Task: find which of 11 crystals of space group P3m1 has a longitudinal speed of sound of 7.4 km/s, within 0.2 km/s. The longitudinal speed of sound is calculated for one candidate at a time, with PET-MAD-S 1.6 in UPET 0.3.1.

Earlier calculations give the volume per atom of each candidate:

| candidate | volume per atom (Å³) |
|---|---|
| MgSiN2 | 10.797 |
| CdHg2S3 | 25.876 |
| MgGeN2 | 11.956 |
| Al2GaSbP2 | 23.090 |
| Sc2GaN3 | 13.334 |
| Ge7C | 20.080 |
| MgSnN2 | 14.088 |
| AlGaIn4Sb6 | 33.026 |
| Ti3Al2RuN2 | 13.015 |
| Zn2TeSe | 25.628 |
| Ga3InSb2As2 | 27.281 |

For crystals of space group P3m1, earlier results show a trend: those with a larger volume per atom mostly have a lower longitudinal speed of sound. The search uses this.

Ga3InSb2As2 is calculated first and gives 4.1 km/s. The result is below target. We move to a smaller volume per atom and pick MgSnN2 (14.088 Å³). Result: 6.5 km/s. Below target. Next candidate: MgSiN2, whose volume per atom is smaller at 10.797 Å³. Result: 9.6 km/s. A straight line through the last two results puts the target at a volume per atom of about 13.133 Å³. Of those left, Ti3Al2RuN2 comes nearest (13.015 Å³). It gives 7.4 km/s. This crystal fits the target 7.4 km/s. The search ends here, after four runs.